We go through 9 crystals of space group P3m1 one at a time, computing the density with PET-OMAD-S in UPET 0.3.1, until one lands within 0.2 g/cm³ of 5.6 g/cm³.

For guidance we list the known mean atomic mass of each candidate:

```json
[
  {"candidate": "Al3SbAsP", "mean atomic mass (u)": 51},
  {"candidate": "W2CO", "mean atomic mass (u)": 99},
  {"candidate": "Si5Ge", "mean atomic mass (u)": 36},
  {"candidate": "InCuSeS", "mean atomic mass (u)": 72},
  {"candidate": "AlGaB2P4", "mean atomic mass (u)": 30},
  {"candidate": "MgZn2CdS4", "mean atomic mass (u)": 49},
  {"candidate": "Mg3Cd3Se2S4", "mean atomic mass (u)": 58},
  {"candidate": "TiMoSeS", "mean atomic mass (u)": 64},
  {"candidate": "Cd2HgSeS2", "mean atomic mass (u)": 95}
]
```

Within crystals of space group P3m1, earlier results show that a higher mean atomic mass mostly means a higher density. The search relies on this rule for these crystals only. We begin the search at AlGaB2P4, which yields 3.2 g/cm³. Below target, so a higher mean atomic mass is next: MgZn2CdS4 (49 u) gives 3.8 g/cm³. That is too low, so we move to a crystal with a higher mean atomic mass: TiMoSeS, at 64 u. It gives 7.1 g/cm³. From the last two results, a straight line places the target at a mean atomic mass of about 57 u. Mg3Cd3Se2S4, with 58 u, lies closest and yields 3.9 g/cm³. The search stops here after four runs. The results so far and the search rule put the wanted mean atomic mass between 58 u and 64 u, but none of the untried candidates falls in that range. The closest result is 7.1 g/cm³ for TiMoSeS.